The task was to set the biaxial strain in the (001) plane so that ZnO (rock salt) had a density of 6.893 g/cm³, within 0.006 g/cm³. Calculations with PBEsol in VASP answered it. The answer had to come from runs at -1, -0.5, 0, +0.5 and +1 %. Those were the only settings allowed.

We started at 0 %. The result was 6.923 g/cm³. Stretching a crystal usually lowers its density. The value so far was too high, so this fixed the side to search. We ran +1 % and obtained 6.865 g/cm³. Fitting a straight line to the last two points gave about +0.52 %. At +0.5 %, the nearest available setting, the value was 6.894 g/cm³. This lay within the tolerance of the target, so we stopped.